## The mean nearest-neighbour distance of Al6As2PN3 (Cm) as a function of strain along [001] under uniaxial stress

For Al6As2PN3 (Cm), the strain along [001] under uniaxial stress is sought at which the mean nearest-neighbour distance equals 2.036 Å within a tolerance of 0.001 Å. The mean nearest-neighbour distance is calculated with PBEsol using Quantum ESPRESSO. Calculations are available only at -4.5, -3, -1.5 and 0 %.

The first run, at -1.5 %, gives 2.032 Å.

So far the result is too low. It is known that stretching a crystal usually moves its atoms apart. The search therefore moves to 0 %, and the result there is 2.036 Å.

The result meets the target of 2.036 Å within the tolerance, so the search stops after two runs.